The biaxial strain in the (001) plane at which the density of Co (fcc) reaches 9.25 g/cm³, within 0.02 g/cm³, is sought by calculations with PET-OMat-S in UPET 0.3.1. Runs are restricted to -2.4, -1.2, 0, +1.2 and +2.4 %.

The search is started at 0 %, where 9.00 g/cm³ is obtained. The value obtained so far is too low. Since stretching a crystal usually lowers its density, -2.4 % was run next, and 9.25 g/cm³ was obtained. The target of 9.25 g/cm³ is thereby met within the tolerance. No further runs are needed.